The task is to find the share of B replaced by C at which Nb3B2 (P4/mbm) has a volume per atom of 11.961 Å³, within 0.030 Å³, using PET-OMAD-S in UPET 0.3.1. Calculations are available only at 0, 25, 50, 75 and 100 %.

Starting at 0 %, the value is 12.447 Å³. At the first setting, which lies at one end of those available, the value is too high. It follows that the next candidate is 25 %. This run gives 12.203 Å³.

Through the last two results, a straight line meets the target at about 50 %, so the next run is at 50 %. It gives 11.973 Å³. That is close enough to 11.961 Å³. The search needed three runs in all.